Among 12 films with (010) faces, we searched for one with an ionisation energy of 5.8 eV to within 0.1 eV. Each candidate was calculated in turn with PBEsol as implemented in GPAW 26.7.0. The following table reports, for each candidate, the band gap obtained in earlier calculations.

| candidate | crystal structure | film | band gap (eV) |
|---|---|---|---|
| AlGaIn2As4(010) | Cm | 8.3 Å | 1.0 |
| Al2In2BAs5(010) | Cm | 4.0 Å | 1.6 |
| Na2CdCl4(010) | Pbam | 17.7 Å | 3.8 |
| NaCo2AgO4(010) | C2/m | 5.7 Å | 0.2 |
| Al5As3P2(010) | Cm | 4.0 Å | 2.0 |
| Zn2CdHgS4(010) | Cm | 7.9 Å | 1.8 |
| ZnCdHgTe3(010) | Imm2 | 6.7 Å | 1.2 |
| BaCl2(010) | Pnma | 7.0 Å | 5.2 |
| AlIn2N3(010) | Imm2 | 10.2 Å | 0.7 |
| GaCuTeSe(010) | Cc | 12.3 Å | 0.9 |
| Al2In3As2P3(010) | Cm | 6.1 Å | 0.4 |
| Pb5Te3Se2(010) | C2/m | 9.5 Å | 0.7 |

In earlier results for films with (010) faces, crystals whose band gap is larger mostly have a higher ionisation energy. We rely on this trend when selecting candidates.

We started with ZnCdHgTe3(010), which gave 5.1 eV.

With the result below the target, we turned to Al5As3P2(010), whose band gap of 2.0 eV is larger. It yielded 5.8 eV.

After two runs, Al5As3P2(010) gave 5.8 eV, which meets the target of 5.8 eV.